The search concerns Sr2SnO4 (I4/mmm) and asks which biaxial strain in the (001) plane brings its density to 5.840 g/cm³, within 0.020 g/cm³. The answer is obtained from r2SCAN calculations in VASP. Calculations are available only at -2, -1, 0, +1 and +2 %.

Starting at 0 %, the calculation gives 5.690 g/cm³.

So far the result is too low. It is known that stretching a crystal usually lowers its density. The search therefore moves to -2 %, and the result there is 5.847 g/cm³.

This meets the target of 5.840 g/cm³. The search ends at -2 %, with 5.847 g/cm³, after two runs.

If interpolated between the runs, a value of exactly 5.840 g/cm³ is obtained at approximately -1.91 %.